The question here is the strain along [010] under uniaxial stress at which the mean nearest-neighbour distance of SrHgPBr (Pmm2) comes to 2.767 Å, within 0.001 Å. It is answered by calculations with PBE+D3(BJ) in the unnamed code. Calculations can be done at -2, -1, 0, +1 and +2 % and at no other setting.

The first value, obtained at −1 %, is 2.759 Å. It is known that stretching a crystal usually moves its atoms apart. With the current value too low, the search continues at 0 %, which yields 2.763 Å. A straight line through the two latest results crosses the target near +1.0 %. The closest available setting is +1 %, and it yields 2.767 Å. This is within the tolerance, and the search ends.